Solving for strain along [110] under uniaxial stress: the volume per atom of KCdSb (P4/nmm)

We look for the strain along [110] under uniaxial stress that brings the volume per atom of KCdSb (P4/nmm) to 31.38 Å³ within 0.02 Å³, using SevenNet-0+D3(BJ) in SevenNet. The set of possible settings consists of -1.5, -0.75, 0, +0.75 and +1.5 % and nothing in between.

We start at 0 % and obtain 31.21 Å³. We know that stretching a crystal usually gives it more volume. With the current value too low, this points to +0.75 %, which yields 31.29 Å³. A linear estimate puts the target at about +1.59 %. The closest available setting is +1.5 %, which yields 31.37 Å³. The run at +1.5 % gives 31.37 Å³ and meets the target.